Calculations with r2SCAN in VASP were used to find which of 12 crystals of three elements has a minimum direct gap of 2.50 eV, within 0.20 eV. We calculated one candidate at a time. Before these calculations, the structures were relaxed with PBEsol, which is a different method. For all candidates, the mean atomic mass is known in advance, as listed below.

| candidate | mean atomic mass (u) |
|---|---|
| Si3Pb3N8 (R3) | 58.42 |
| AlGa5N6 (Cm) | 38.30 |
| Mg3Cd2O5 (Immm) | 37.77 |
| Mg5SeS4 (R3m) | 32.87 |
| ScAuSn (half-Heusler) | 120.21 |
| Sr2SO (P4/mmm) | 55.82 |
| SiCO4 (C222_1) | 17.35 |
| Sc3InO6 (Pc) | 34.57 |
| Hg3PbS4 (R3m) | 117.15 |
| Si2CO6 (C222) | 18.24 |
| NaCu3O2 (R-3m) | 40.94 |
| MgZn2O3 (Cmc2_1) | 33.84 |

In earlier results for crystals of three elements, crystals whose mean atomic mass is higher mostly have a smaller minimum direct gap. We rely on this trend when selecting candidates.

For the first candidate, SiCO4, the minimum direct gap came out as 7.26 eV. Since the value was above the target, we chose a crystal with a higher mean atomic mass. The choice was Hg3PbS4, at 117.15 u, which gave 0.56 eV. With the result below the target, we turned to Si3Pb3N8, whose mean atomic mass of 58.42 u is lower. It yielded 0.64 eV. To raise the result, the next candidate needed a lower mean atomic mass. Mg5SeS4, with 32.87 u, gave 3.46 eV. A straight line through the last two results puts the target at a mean atomic mass of about 41.57 u. Of the remaining candidates, NaCu3O2 comes nearest, at 40.94 u, and it gave 1.52 eV. A linear estimate based on the last two results points to a mean atomic mass of about 36.86 u. The next candidate was therefore Mg3Cd2O5, at 37.77 u, which gave 2.51 eV. It is therefore the crystal that was looked for. The search required six runs.